# Finding the biaxial strain in the (001) plane that gives WMoSe2S2 (Pm) a target mean nearest-neighbour distance

We look for the biaxial strain in the (001) plane at which WMoSe2S2 (Pm) has a mean nearest-neighbour distance of 2.445 Å, within 0.002 Å, and run rev-vdW-DF2 calculations in VASP 6.6.1 to find it. For this question, the data set offers runs at -3, -1.5, 0, +1.5 and +3 % and nowhere else.

The search begins at 0 %, which gives 2.456 Å. So far the result is too high. Because stretching a crystal usually moves its atoms apart, the next run uses -3 % and obtains 2.438 Å. A straight line through the two latest runs hits the target at roughly -1.8 %. At -1.5 %, the nearest available setting, the result is 2.446 Å. The result is close enough to the target, and no further run is needed.

The table below gives each run in the sequence in which it took place.

```
strain (%)  mean nearest-neighbour distance (Å)
0                                         2.456
-3                                        2.438
-1.5                                      2.446
```